Using PBE+D4 in CP2K, I looked for the biaxial strain in the (0001) plane that brings the density of GaInTeSe (R3m) to 5.481 g/cm³, to within 0.006 g/cm³. I should say that runs are possible at 0, +0.5, +1 and +1.5 % and at nothing in between.

Starting at 0 %, the result was 5.519 g/cm³. Up to now the value is too high. It is known that stretching a crystal usually lowers its density. Following that, the search moves on to +1 %, where the result is 5.440 g/cm³.

Going by a straight line through the last two points, the target should be reached near +0.48 %. The nearest available setting, +0.5 %, gave 5.479 g/cm³. This result is close enough to 5.481 g/cm³, so no further runs are needed. The search took three runs in total.